This search covers 9 crystals that contain silver, and the aim is a density of 8.76 g/cm³ within 0.20 g/cm³. Candidates are calculated one by one with r2SCAN in VASP. The following table gives the mean atomic mass of each candidate, which is already known.

| candidate | structure | mean atomic mass (u) |
|---|---|---|
| In3AgSbAsSe2 | Pmm2 | 100.9 |
| In2CuAg | P-6m2 | 100.3 |
| Li2AlAg | Heusler | 37.2 |
| AgPtW3Mo3 | Pmmm | 142.8 |
| AlAg2BSe4 | I-4 | 71.2 |
| AlCoAgRu | F-43m | 73.7 |
| ZnAg2SiS4 | I-4 | 54.7 |
| Al2CuAg | P-6m2 | 56.3 |
| CsAl2AgO4 | P-6m2 | 44.8 |

Among crystals that contain silver, a higher mean atomic mass has mostly gone with a higher density in earlier results. The choice of candidates follows this trend.

The search opens with CsAl2AgO4, which gives 5.68 g/cm³. The value lies below the target, so the search turns to a higher mean atomic mass and takes AlCoAgRu, at 73.7 u. This gives 8.72 g/cm³. Its value matches the target of 8.76 g/cm³ within the tolerance, so the search ends here.